Calculations with MACE-MPA-0 in MACE are used to find which of 12 crystals of space group C2/m has a formation energy of -1.7558 eV/atom, within 0.0600 eV/atom. They are made for one candidate at a time. The following table gives, for each candidate, the mean nearest-neighbour distance obtained in earlier calculations.

```
candidate   mean nearest-neighbour distance (Å)
Cr2NiTe4                                 2.6954
MgZn2Cd2O5                               2.1494
LiNbO3                                   2.0005
Ti4AlN5                                  2.0590
Li5TaSe5                                 2.5749
Lu2ScAlO6                                1.9895
Zr4Hf2C3N3                               2.2957
BaSc2ZrS4                                2.6221
Cs2CuAuO2                                2.2679
ZrHfTiN3                                 2.2010
Li2ScBiS4                                2.6431
Sc3Al2GaN6                               2.1394
```

Among crystals of space group C2/m, a larger mean nearest-neighbour distance has mostly gone together with a higher formation energy in earlier results, and the search makes use of this.

Starting with Cr2NiTe4, we find a formation energy of -0.1946 eV/atom. The result lies above the target. We therefore turn to a crystal with a smaller mean nearest-neighbour distance, namely ZrHfTiN3 (2.2010 Å), and obtain -1.7477 eV/atom. Its result lies within the tolerance of the target, so this is the crystal sought, found after two runs.